Calculations with PBE+D3(BJ) in GPAW, one candidate at a time, are to find which of 8 crystals that contain tin has a mean nearest-neighbour distance of 2.47 Å within 0.01 Å. Already known for each candidate is the mean atomic mass, listed as follows.

```
candidate   structure  mean atomic mass (u)
PtSn2          I4/mmm                144.17
MoSnSe4         P-6m2                 88.42
Pt2SnS6         P-3m1                 77.91
Hf2Sn2SeS7       P3m1                 74.82
Sn2SeS3          P2/m                 68.76
TiSnS4           C2/m                 49.14
WSnTeS3         P-6m2                 87.72
GeSnSb4Se8         Cm                 93.58
```

Since earlier results for crystals that contain tin mostly pair a higher mean atomic mass with a larger mean nearest-neighbour distance, the search is steered accordingly.

The calculation for MoSnSe4, taken first, yields 2.64 Å. Too high. Moving to a lower mean atomic mass, the next candidate is TiSnS4 (49.14 u), which gives 2.47 Å. This crystal is therefore the one sought, found after two runs.